Lattice parameter b of Pd3PtSi2Ge2 (Pm) and the pressure required for a given value

Which pressure gives Pd3PtSi2Ge2 (Pm) a lattice parameter b of 3.541 Å, to a tolerance of 0.002 Å? Runs with PET-OMAD-S in UPET settle the question. The available runs are limited to the settings 0, 2, 4 and 6 GPa.

The initial run is made at 0 GPa and gives 3.558 Å.

The value so far is too high. Since pressure usually shortens the lattice parameters, the next setting is 2 GPa, which gives 3.541 Å.

The result meets the target within the tolerance, and the search stops here, after two runs.